Identification of a crystal with a specified effective electron mass among crystals that contain lead

An effective electron mass of 0.29 mₑ, within 0.03 mₑ, is to be found among 16 crystals that contain lead. Calculations with PBEsol in GPAW are carried out for one candidate at a time. For each candidate, the minimum direct gap has already been calculated. The values are given below.

```
candidate,structure,minimum direct gap (eV)
Cs2SnPbBr2Cl4,I4/mmm,0.787
ZrPbSeO2,P4/mmm,0.946
MgPbSb4O12,P-31m,2.538
Sc2SnPbO6,Pmm2,1.270
CaTiPb2O6,P4mm,1.862
Mg2Pb4TeSe4S,Amm2,0.531
Na4PbO3,Cc,2.286
Rb2SnPbI6,P4/mmm,0.525
HfTi2Pb3O9,P4mm,1.961
ZnPbSe2,P-4m2,1.089
TaPb2PO6,Amm2,1.738
TlPbI2Br,P4/mmm,1.038
TlPbI3,cubic perovskite,1.011
Ag2PbAsI,P3m1,0.560
MgFePbH6,F-43m,0.567
CsPbCl3,cubic perovskite,1.739
```

The selection makes use of the observation, from earlier results for crystals that contain lead, that a larger minimum direct gap is mostly accompanied by a larger effective electron mass.

For the first candidate, Sc2SnPbO6, the calculation gives 0.81 mₑ. To lower the result, a crystal with a smaller minimum direct gap is required, and Rb2SnPbI6, with 0.525 eV, is selected. It gives 0.10 mₑ. A linear estimate from the last two results puts the target at a minimum direct gap of about 0.724 eV. The closest remaining candidate is Cs2SnPbBr2Cl4 (0.787 eV), for which 0.14 mₑ is obtained. A crystal with a larger minimum direct gap is needed because the last value is too low. The choice falls on TlPbI2Br (minimum direct gap 1.038 eV), which gives 0.14 mₑ. Since the value falls short of the target, a candidate with a larger minimum direct gap is chosen, namely ZnPbSe2 (1.089 eV). The calculation yields 0.28 mₑ. This crystal meets the target of 0.29 mₑ within the tolerance and is thus the one that was sought. The search required five runs.